### Which biaxial strain in the (0001) plane gives MnZnO3 (R32) the wanted strain normal to the plane

The task is to find the biaxial strain in the (0001) plane that brings the strain normal to the plane of MnZnO3 (R32) to 1.569 % within 0.300 %. I use PBEsol in the unnamed plane-wave code for each run. The settings available to me are -3, -1.5, +1.5 and +3 %, and nothing in between.

A first run at +3 % yields −2.790 %. +1.5 % is the next setting I try, because the value is too low and a crystal that is stretched in a plane usually gets thinner across it. It yields −1.433 %. A straight line through the last two runs reaches the target at about −1.8 %. The nearest available setting is −1.5 %, which gives 1.493 %. The result lies within the tolerance, and I end the search.